Target: a volume per atom of 19.955 Å³ for Si (diamond), within 0.030 Å³. The setting to vary is the strain along [001] under uniaxial stress. All runs use PBEsol in Quantum ESPRESSO. The search is limited to -3, -1.5, 0, +1.5 and +3 %. Runs cannot be made at any other setting.

At -3 %, the first calculation gives 19.788 Å³.
The value so far is too low. It is known that stretching a crystal usually gives it more volume. The next setting is therefore 0 %. It gives 20.037 Å³.
The last two runs define a straight line. It meets the target near -1.0 %. The run is made at -1.5 %, the nearest setting, and gives 19.910 Å³.
No available setting reaches 19.955 Å³ within the tolerance. The target lies between the results of -1.5 % and 0 %, which are neighbours. Of these, -1.5 % is closer, at 19.910 Å³. The line joining the two results meets the target at about -1.0 %.